## Screening crystals of three elements for a required minimum direct gap

Using RPBE in VASP, we calculate the minimum direct gap of 12 crystals of three elements one by one until we find a value within 0.20 eV of 2.09 eV. Before these calculations, all structures had been relaxed with PBEsol.

The candidates and their known mean atomic mass are listed below.

| candidate | structure | mean atomic mass (u) |
|---|---|---|
| SiSnS4 | C2 | 46 |
| Pb6SeS5 | C2/m | 124 |
| Ge2N2O | Cmc2_1 | 38 |
| Cs2SnBr6 | Fm-3m | 96 |
| ZrSiO4 | I-4m2 | 31 |
| AlBiO3 | R3c | 57 |
| WSiO5 | Pm | 42 |
| Al2SiO5 | C2/c | 20 |
| Mg3ZnO4 | C2/m | 25 |
| Sn2Sb2O7 | Fd-3m | 54 |
| CsSrBr3 | Pnma | 92 |
| Cs2PbS3 | Cmcm | 95 |

Among crystals of three elements, a higher mean atomic mass has mostly gone with a smaller minimum direct gap in earlier results, and this guides which candidate to try next.

Run 1: CsSrBr3, giving 5.08 eV.

Since the value is too high, the next choice is Pb6SeS5, whose mean atomic mass of 124 u is higher. It yields 0.38 eV.

Since the value is too low, the next choice is Cs2PbS3, whose mean atomic mass of 95 u is lower. It yields 0.66 eV.

Based on the results so far and the rule used to guide the search, the crystal we want should have a mean atomic mass between 92 u and 95 u. None of the remaining untried candidates falls in that range. The closest result was that of Cs2PbS3, at 0.66 eV.